**Which pressure brings the volume per atom of Sb2Te3 (R-3m) to a set value**

At which pressure does Sb2Te3 (R-3m) have a volume per atom of 31.4 Å³, within 0.2 Å³? To find out, we run PBE+D3 calculations in CP2K 2026.2 at several settings. Here the available settings are 0, 2, 4 and 8 GPa, and results exist for no others.

We begin at 0 GPa and obtain 32.8 Å³.

We know that pressure lowers the volume per atom. With the value so far too high, this tells us to continue with 2 GPa, and that run yields 31.3 Å³.

The result agrees with 31.4 Å³ to within the tolerance, and no further runs are needed.